Here we ask which of 12 crystals that contain lanthanum comes within 0.05 states/eV per atom of a density of states near the Fermi level of 0.99 states/eV per atom. Calculations with PBEsol in GPAW are run for one candidate after another. Earlier calculations give us a starting point: the mean nearest-neighbour distance of each candidate, shown in the table below.

| candidate | mean nearest-neighbour distance (Å) |
|---|---|
| LaMn2Ge2 (I4/mmm) | 2.56 |
| LaFe2P2 (I4/mmm) | 2.38 |
| LaMg2Ge2 (P-3m1) | 2.80 |
| Ca3La3Sn2 (Pmmm) | 3.48 |
| LiLa (CsCl type) | 3.31 |
| LaFeGe3 (I4mm) | 2.46 |
| LaRh2Ge2 (I4/mmm) | 2.61 |
| KLaHfNbO6 (F-43m) | 2.17 |
| LaY (WC type) | 3.57 |
| La2Cu2SnPb (P-6m2) | 2.87 |
| LiLaAu4Ge4 (P4mm) | 2.66 |
| LaGa2BiS6 (P4/mmm) | 2.54 |

Earlier results for crystals that contain lanthanum show that those with a larger mean nearest-neighbour distance mostly have a higher density of states near the Fermi level as well. We use this to guide the choice among the candidates. We begin with KLaHfNbO6, which gives 0.25 states/eV per atom. The result is below the target. We therefore move to a larger mean nearest-neighbour distance and try La2Cu2SnPb (2.87 Å), which gives 0.30 states/eV per atom. The value lies below the target, so we turn to Ca3La3Sn2, whose mean nearest-neighbour distance of 3.48 Å is larger. It comes out at 0.99 states/eV per atom. So this crystal is the one we were searching for, and we can stop here.